### Finding the biaxial strain in the (001) plane that gives SiGe2C (P-4m2) the wanted in-plane stress

The in-plane stress of SiGe2C (P-4m2) depends on the biaxial strain in the (001) plane. Target: 4.032 GPa, tolerance 0.400 GPa. Each run is a PBEsol calculation in GPAW. The calculations cover -2, -1, +1 and +2 %. No other settings are available.

The first run is at −1 %. It gives −2.191 GPa.

Current result: too low. From physics, more stretching needs more tensile stress. So the search moves to +2 %. Result: 3.779 GPa.

The target was 4.032 GPa. This result is within the tolerance, so the search stops.